# Finding the share of Mo replaced by Ta that gives Pt3IrMo4 (Pmm2) a wanted lattice parameter c

Our aim is to tune the share of Mo replaced by Ta until the lattice parameter c of Pt3IrMo4 (Pmm2) equals 9.8635 Å within 0.0006 Å, with every step computed using PET-MAD-S 1.6 in UPET. For this question we are restricted to runs at 0, 6.25, 12.5 and 25 %.

Starting at 12.5 %, we obtain 9.8575 Å.

The value so far lies below the target. Since one run cannot show the direction to go, we try 25 % next and obtain 9.8634 Å.

With this result inside the tolerance, the search stops, having taken two runs in total.